**Screening crystals that contain oxygen for a target density**

This search covers 13 crystals that contain oxygen. The target density is 7.6 g/cm³, within 0.1 g/cm³. Candidates are calculated one after the other with MACE-MPA-0 in MACE 0.3.16.

Known mean atomic mass of the candidates:

```json
[
  {"candidate": "ScInO3", "structure": "Cc", "mean atomic mass (u)": 41.55},
  {"candidate": "SrSnO3", "structure": "Imma", "mean atomic mass (u)": 50.87},
  {"candidate": "BaCa2Ti3O9", "structure": "Cmmm", "mean atomic mass (u)": 33.67},
  {"candidate": "SnSO", "structure": "Imma", "mean atomic mass (u)": 55.59},
  {"candidate": "GaI3O9", "structure": "P6_3", "mean atomic mass (u)": 45.72},
  {"candidate": "Hf2TiVO8", "structure": "Cmm2", "mean atomic mass (u)": 48.65},
  {"candidate": "NbInO4", "structure": "C2/m", "mean atomic mass (u)": 45.29},
  {"candidate": "Sr2TiIrO6", "structure": "I4/m", "mean atomic mass (u)": 51.13},
  {"candidate": "Mn3Cu2O5", "structure": "R-3m", "mean atomic mass (u)": 37.19},
  {"candidate": "TaNb3Ga4O16", "structure": "C2", "mean atomic mass (u)": 41.44},
  {"candidate": "ZrHfPb2O6", "structure": "I4/m", "mean atomic mass (u)": 78.01},
  {"candidate": "Pr2MgSnO6", "structure": "P4/mmm", "mean atomic mass (u)": 52.08},
  {"candidate": "CO2", "structure": "I-42d", "mean atomic mass (u)": 14.67}
]
```

Guide for the search: in earlier results for crystals that contain oxygen, the density is mostly higher where the mean atomic mass is higher.

The search starts with CO2. Result: 3.0 g/cm³.

The last result is too low, so the search moves to a higher mean atomic mass. SnSO (55.59 u) gives 4.8 g/cm³.

This is too low. The next choice is ZrHfPb2O6, whose mean atomic mass is higher, at 78.01 u. It gives 9.0 g/cm³.

Search ended. Based on the results so far and the search rule, the wanted crystal should have a mean atomic mass between 55.59 u and 78.01 u. No untried candidate lies in this range. The closest result was that of ZrHfPb2O6, with 9.0 g/cm³.